Which of 11 films that contain indium has a surface energy of 0.663 J/m², within 0.040 J/m²? I calculate the surface energy with PBEsol in VASP 6.6.1, one candidate at a time.

Earlier calculations provide the mean nearest-neighbour distance for all candidates, as follows.

| candidate | crystal structure | film | mean nearest-neighbour distance (Å) |
|---|---|---|---|
| AlIn2SbAs2(11-20) | P3m1 | 8.7 Å | 2.572 |
| GaInN2(11-20) | P3m1 | 5.0 Å | 1.939 |
| Ga2In3P5(100) | I-4m2 | 6.0 Å | 2.444 |
| GaInTe2(11-20) | R-3m | 4.3 Å | 2.854 |
| Al2InSb3(11-20) | P3m1 | 4.4 Å | 2.657 |
| AlGaInSb3(11-20) | P3m1 | 8.9 Å | 2.680 |
| Ga3In2As3P2(010) | Imm2 | 8.1 Å | 2.439 |
| NbInNi2(110) | P4/mmm | 8.9 Å | 2.512 |
| InTe(100) | C2/m | 11.5 Å | 2.946 |
| NaInSe2(11-20) | R-3m | 7.9 Å | 2.687 |
| MgGaIn2(110) | I-4m2 | 4.4 Å | 3.003 |

For films that contain indium, earlier results link a larger mean nearest-neighbour distance to a lower value of surface energy in most cases. I pick candidates with this in mind. The search begins with NbInNi2(110). Its surface energy is 1.437 J/m². Above the target. A crystal with a larger mean nearest-neighbour distance comes next, MgGaIn2(110) with 3.003 Å, giving 0.656 J/m². With this crystal the search is complete after two runs.